The workflow calculates the ionisation energy of 12 films that contain antimony, one at a time. It stops when a result lies within 0.100 eV of 6.687 eV. The calculations use PBEsol in Quantum ESPRESSO.

Earlier calculations give the mean nearest-neighbour distance for every candidate. They are listed below.

| candidate | crystal structure | film | mean nearest-neighbour distance (Å) |
|---|---|---|---|
| ZnSb2O6(100) | P4_2/mnm | 7.0 Å | 1.962 |
| Al6SbAsP4(100) | – | 8 Å, Sb at the surface | 2.363 |
| KHgSb(11-20) | P6_3/mmc | 9.6 Å | 2.936 |
| InSb(110) | – | 9 Å, Sb at the surface | 2.809 |
| Ga2In3SbAs4(100) | Imm2 | 6.4 Å | 2.557 |
| Al3Sb2As(010) | Imm2 | 6.4 Å | 2.543 |
| KSbO2(001) | C2/c | 4.6 Å | 2.112 |
| BaCd2Sb2(10-11) | – | 7 Å, Ba at the surface | 2.920 |
| Al2BSbAs2(100) | Imm2 | 5.8 Å | 2.233 |
| Li2NbSbO6(11-20) | R-3 | 5.1 Å | 1.905 |
| KSbO3(11-20) | R-3 | 10.8 Å | 2.100 |
| GaInSbAs(11-20) | P3m1 | 8.6 Å | 2.533 |

Among films that contain antimony, a larger mean nearest-neighbour distance mostly goes with a lower ionisation energy. The search uses this to choose the next candidate.

The first candidate is Al2BSbAs2(100). Its ionisation energy comes out as 5.141 eV. This result is too low. The next candidate therefore has a smaller mean nearest-neighbour distance. It is Li2NbSbO6(11-20), with a mean nearest-neighbour distance of 1.905 Å. Its result is 6.653 eV. Its result matches the target of 6.687 eV within the tolerance. This crystal is the one sought.